**Which biaxial strain in the (0001) plane gives SiGe2Sn (P31m) the wanted density**

Here is how I found the biaxial strain in the (0001) plane at which SiGe2Sn (P31m) has a density of 5.13 g/cm³, to within 0.02 g/cm³. All runs were done with PBEsol in VASP. Runs are possible only at -3, -1.5, 0, +1.5 and +3 %, so that is the set of settings to choose from.

The first run, at 0 %, gave 4.89 g/cm³. Since the value was too low and stretching a crystal usually lowers its density, the sensible next step was −3 %. It gave 5.13 g/cm³. Since this lies within the tolerance, the search was complete after two runs.